Worked example: the thickness of a hydrogen-capped film with (10-10) faces at which Si (P6_3/mmc) reaches a given electron affinity

Here the thickness of a hydrogen-capped film with (10-10) faces is varied until the electron affinity of Si (P6_3/mmc) lies within 0.010 eV of 3.709 eV. Every run uses revTPSS and the program VASP. Before these calculations were made, each structure was relaxed using PBEsol. It should be borne in mind that the computations are limited to 6.6, 10, 13.3 and 16.6 Å.

At 16.6 Å the calculation gives 3.956 eV.

The opening run, at an extreme setting, gave too high a value. That leaves settings on a single side. Next is 13.3 Å, with a result of 3.918 eV.

Not far enough yet, although the direction is right. A run further on, at 10 Å, returns 3.847 eV.

Since the last step helped without reaching the target, we carry on to 6.6 Å and find 3.702 eV.

We are within the tolerance, so the search is complete.